## Selecting one of the crystals of four elements by its maximum zone-centre phonon frequency without LO shift

Among 10 crystals of four elements, I looked for one with a maximum zone-centre phonon frequency without LO shift of 315.3 cm⁻¹ (within 20.0 cm⁻¹), calculating candidates one by one with r2SCAN in the unnamed code. Listed here is the volume per atom of each candidate, as obtained in earlier calculations.

```
candidate	structure	volume per atom (Å³)
KLiTa2O6	R3	12.37
TiTaAlW	F-43m	16.23
AlGa2In2Sb5	I-4m2	31.41
TiPtRuSi2	I-4m2	15.09
Zn2CdHgTe4	R3m	31.91
LiAgB2S4	I-4	15.52
HfTiNi2Sn2	Pmn2_1	17.96
Ba2ZrNbO6	Fm-3m	14.31
K2GaInS4	I-4	27.05
MgZn2HgTe4	P-4m2	31.50
```

Earlier results for crystals of four elements show that those with a larger volume per atom mostly have a lower maximum zone-centre phonon frequency without LO shift, and this is used to guide the choice of candidates.

The calculation for Zn2CdHgTe4, the first candidate, gives 183.3 cm⁻¹. The value is too low. Moving to a smaller volume per atom, the next candidate was K2GaInS4, with 27.05 Å³, and it gave 361.8 cm⁻¹. That is too high, so the next candidate should have a larger volume per atom: AlGa2In2Sb5, at 31.41 Å³. It gave 319.7 cm⁻¹. With this result, the crystal sought has been found, after three runs.